Using PET-OMAD-S in UPET 0.3.1, we search for the pressure at which the lattice parameter c of Sc2AlP3 (P-6m2) equals 9.155 Å, give or take 0.010 Å. Calculations are available only at 0, 2.5, 5 and 10 GPa, so the answer has to be one of these settings.

A first calculation at 2.5 GPa yields 9.222 Å.

The value so far is too high. Since pressure usually shortens the lattice parameters, the next setting to try is 5 GPa, which gives 9.159 Å.

This is within the tolerance, so the search ends here.